# Finding the biaxial strain in the (110) plane at which SiO2 (I-42d) reaches a chosen density

The aim here is to find the biaxial strain in the (110) plane at which the density of SiO2 (I-42d) reaches 2.170 g/cm³, within 0.009 g/cm³. This is done with calculations using r2SCAN in the unnamed plane-wave code. It should be kept in mind that runs are possible only at 0, +1.5, +3 and +4.5 %.

At 0 %, the first calculation gives 2.230 g/cm³. Because stretching a crystal usually lowers its density, and the value at this point is too high, it makes sense to move to +3 %. This run gave 2.110 g/cm³.

The last two results suggest, using a straight line, that the target lies at about +1.5 %. The run at +1.5 %, the nearest available setting, gives 2.169 g/cm³. With this value inside the tolerance, the search is finished.